We looked for the biaxial strain in the (100) plane at which the mean nearest-neighbour distance of MoP2 (Cmc2_1) comes to 2.2631 Å, give or take 0.0020 Å. All runs were done with LDA in VASP 6.6.1. We only have calculations at -2, -1, 0, +1 and +2 %, so those are the settings to choose from.

At 0 %, the first result is 2.2580 Å. The value so far is too low. Since stretching a crystal usually moves its atoms apart, the next setting to try is +2 %, which gives 2.2817 Å. The runs at 0 % and +2 % fall on either side of the target, so we pick +1 % between them. The result is 2.2697 Å. The search ends without a match. The target of 2.2631 Å falls between the results for 0 % and +1 %, two neighbouring settings, and neither comes close enough. The nearest is 0 % at 2.2580 Å, and a linear estimate puts the target at about +0.4 %.

Here are all the runs described above, in the order they were made.

```
strain (%)	mean nearest-neighbour distance (Å)
0	2.2580
2	2.2817
1	2.2697
```